# Finding the thickness of a hydrogen-capped film with (0001) faces that sets the band gap of Si (P6_3/mmc)

This search looks for the thickness of a hydrogen-capped film with (0001) faces at which Si (P6_3/mmc) has a band gap of 1.98 eV, within 0.04 eV. Each run uses GLLB-SC in GPAW 26.7.0. Before these calculations, all structures had been relaxed with PBEsol. Runs are available only at 6.3, 9.5, 12.6 and 15.8 Å.

Starting at 15.8 Å, the calculation gives 1.12 eV. The starting setting was the most extreme one available. Its value fell short of the target. Settings on the far side do not exist, so the search moved the other way. With 9.5 Å, the value is 1.47 eV. The last change helped, but not enough. The next setting is 6.3 Å. There the value is 1.96 eV. No further runs are needed. The tolerance is met.

The runs are summarized in the table below. They appear in the order in which they were carried out.

```
thickness (Å)  band gap (eV)
15.8                    1.12
9.5                     1.47
6.3                     1.96
```